## Matching a target band gap within crystals that contain silver

Question: which of 13 crystals that contain silver reaches a band gap of 0.99 eV, within 0.07 eV? I answer it one calculation at a time, with HSE06@PBE in GPAW. I relaxed all crystal structures with rev-vdW-DF2 before these calculations. The mean atomic mass is known in advance for all candidates:

```json
[
  {"candidate": "Ag2PbPI", "structure": "P3m1", "mean atomic mass (u)": 116},
  {"candidate": "AgBiSCl2", "structure": "Cmcm", "mean atomic mass (u)": 84},
  {"candidate": "Ag2PbAsI", "structure": "P3m1", "mean atomic mass (u)": 125},
  {"candidate": "Ag2ReCl6", "structure": "R-3", "mean atomic mass (u)": 68},
  {"candidate": "AgCl", "structure": "Cmcm", "mean atomic mass (u)": 72},
  {"candidate": "Ag2PbSbI", "structure": "P3m1", "mean atomic mass (u)": 134},
  {"candidate": "AgBiHN", "structure": "R3m", "mean atomic mass (u)": 83},
  {"candidate": "AgBiNCl", "structure": "R3m", "mean atomic mass (u)": 92},
  {"candidate": "AgBiSeCl2", "structure": "Cmcm", "mean atomic mass (u)": 93},
  {"candidate": "LiAgReI6", "structure": "R3", "mean atomic mass (u)": 118},
  {"candidate": "Ag2PbBiI", "structure": "P3m1", "mean atomic mass (u)": 152},
  {"candidate": "AgBiCl2O", "structure": "Cmcm", "mean atomic mass (u)": 81},
  {"candidate": "AgPO3", "structure": "R3m", "mean atomic mass (u)": 37}
]
```

Among crystals that contain silver, a higher mean atomic mass has mostly gone with a smaller band gap in earlier results. This guides my choice.

I begin with Ag2ReCl6 and get a band gap of 2.29 eV. That is above the target. Next is Ag2PbAsI, with a higher mean atomic mass of 125 u. Result: 0.97 eV. This crystal fits, which ends the search.